Matching a required maximum zone-centre phonon frequency without LO shift of Mg2HgTe2Se (I-4m2) through the biaxial strain in the (001) plane

Using PBE in SIESTA, we searched for the biaxial strain in the (001) plane at which the maximum zone-centre phonon frequency without LO shift of Mg2HgTe2Se (I-4m2) came to 258.2 cm⁻¹, within 1.0 cm⁻¹. Calculations could be done only for the settings 0, +1.2, +2.4 and +3.6 %, and no values between or beyond these were available.

A first run was made at 0 %. It gave 284.6 cm⁻¹. The value from the first run was too high, and that run had been made at one end of the range of settings. This left only settings on one side, and of these +1.2 % was run next, giving 258.6 cm⁻¹. At +1.2 % the value was 258.6 cm⁻¹, which met the target. The search took two runs.